Our question concerns AlGa2InP2N2 (P2): which strain along [010] under uniaxial stress yields a transverse strain of 0.36 % within 0.07 %? We proceed by running r2SCAN calculations in VASP. Since calculations could be done at -2, -1, +1 and +2 % only, the question must be answered among these values.

A first calculation at -2 % yields 0.68 %. The value so far is too high. Since a crystal that is stretched in one direction usually shrinks across it, the next setting to try is -1 %, which gives 0.34 %.

That settles it: -1 % gives 0.34 %, close enough to 0.36 %. If we interpolate between the runs, we find that precisely 0.36 % corresponds to about -1.06 %.